We search 10 crystals that contain germanium for one with an elastic constant C11 of 89.3 GPa to within 2.0 GPa, computing each candidate in turn with rVV10 in the unnamed code. The candidates and their mean nearest-neighbour distance, as obtained in earlier calculations, are:

| candidate | mean nearest-neighbour distance (Å) |
|---|---|
| Ge4TeSe3 (R-3m) | 2.636 |
| ScGeSnSbSe5 (P3m1) | 2.818 |
| Ga2GeBi2Te7 (P-3m1) | 2.995 |
| Ge4Se3S (R3m) | 2.611 |
| GeSb2Te2Se2 (R3m) | 2.934 |
| CdGe2Cl6 (P-3m1) | 2.706 |
| GeSb2Se4 (R3m) | 2.825 |
| GeBi3SbTe7 (P3m1) | 3.106 |
| Ge2Sb2Se5 (P-3m1) | 2.854 |
| Sc4GeTe7 (P-3m1) | 2.921 |

Among crystals that contain germanium, previous calculations indicate that those with a larger mean nearest-neighbour distance tend to have a lower elastic constant C11. The search uses this trend.

For Ga2GeBi2Te7, the first candidate, the elastic constant C11 comes out as 46.1 GPa.

This is too low, so a crystal with a smaller mean nearest-neighbour distance follows: Ge4Se3S, with 2.611 Å. It gives 90.3 GPa.

This crystal meets the target of 89.3 GPa within the tolerance, so the search stops here.